To establish the strain along [11-20] under uniaxial stress that gives ZnCdTe2 (R3m) a volume per atom of 32.671 Å³ (tolerance 0.020 Å³), a series of PBE calculations was performed with VASP. Runs are available at -1, 0, +1 and +2 % and at no other settings.

The first run was performed at +1 % and gave 32.947 Å³. The next setting, −1 %, was selected on physical grounds: the value so far was too high, and stretching a crystal usually gives it more volume. This run gave 32.679 Å³. The target is satisfied at −1 %, where the value is 32.679 Å³. This required two runs.